### Looking through crystals that contain oxygen for the right minimum direct gap

In this example we search 10 crystals that contain oxygen for one with a minimum direct gap of 5.13 eV, within 0.20 eV. Each candidate's minimum direct gap is calculated in turn with PBEsol in CP2K. Earlier calculations provide the following values of the mean nearest-neighbour distance for the candidates.

| candidate | structure | mean nearest-neighbour distance (Å) |
|---|---|---|
| KLaTiO4 | I4mm | 2.108 |
| Mg2TiSiO6 | R3 | 1.865 |
| VAgO3 | Fd-3m | 1.991 |
| Ta2CuAgO6 | R32 | 2.019 |
| La5AlO9 | R3 | 2.178 |
| HfSiO4 | F222 | 1.724 |
| RbLaSn2O6 | P4/mmm | 2.221 |
| HfTi3O8 | I-42m | 1.900 |
| CaCO3 | R-3c | 1.509 |
| SrSnO3 | Imma | 2.169 |

A helpful pattern from earlier results on crystals that contain oxygen is that a larger mean nearest-neighbour distance usually comes with a smaller minimum direct gap. We follow it when choosing.

The search starts with KLaTiO4, for which we obtain 2.05 eV.

Since the value is too low, we look for a smaller mean nearest-neighbour distance. HfSiO4 has 1.724 Å, and its result is 5.30 eV.

That falls within the tolerance, so the search among the crystals is complete.